### Finding the strain along [1-100] under uniaxial stress at which CsGa7 (R-3m) reaches a target density

The goal is to find the strain along [1-100] under uniaxial stress that brings the density of CsGa7 (R-3m) to 5.761 g/cm³, with a tolerance of 0.008 g/cm³. Each run is a PET-OMAD-S calculation in UPET. In this exercise, calculations are limited to -4.5, -3, -1.5 and 0 %.

The calculation at -1.5 % comes out at 5.784 g/cm³. So far the value is too high. Since stretching a crystal usually lowers its density, the next run uses 0 %, which gives 5.742 g/cm³. The search ends without a match. The target of 5.761 g/cm³ lies between the results for -1.5 % and 0 %, which are neighbours among the available settings, and both miss the tolerance. Of the two, 0 % comes closest with 5.742 g/cm³. Drawing a straight line between them puts the target at about -0.7 %.